A crystal with the wanted band gap among crystals that contain zirconium

We search 9 crystals that contain zirconium for one with a band gap of 3.193 eV, give or take 0.100 eV, running PBEsol+U in VASP 6.6.1 for one candidate at a time.

Earlier calculations give the mean nearest-neighbour distance for each candidate, listed in the table below.

```
candidate,structure,mean nearest-neighbour distance (Å)
SrZrO3,I4/mcm,2.187
Ba2ZrTiO6,Amm2,2.157
ZrHfTi2O8,P422,1.943
ZrTiSe4,P-4m2,2.638
ZrHfN2O,I4mm,2.018
ZrTiO4,P-4m2,2.009
BaZrAl2O6,R32,1.990
ZrTiS4,P-4m2,2.494
BaSrZrTiO6,F-43m,2.167
```

The choice follows a trend from earlier results: in crystals that contain zirconium, the mean nearest-neighbour distance and band gap mostly move in opposite directions, so a larger mean nearest-neighbour distance points to a smaller band gap.

We begin the search at BaZrAl2O6, which yields 3.074 eV. Too low. We pick ZrHfTi2O8 with a smaller mean nearest-neighbour distance of 1.943 Å and obtain 3.195 eV. This crystal fits 3.193 eV, so the search closes after two runs.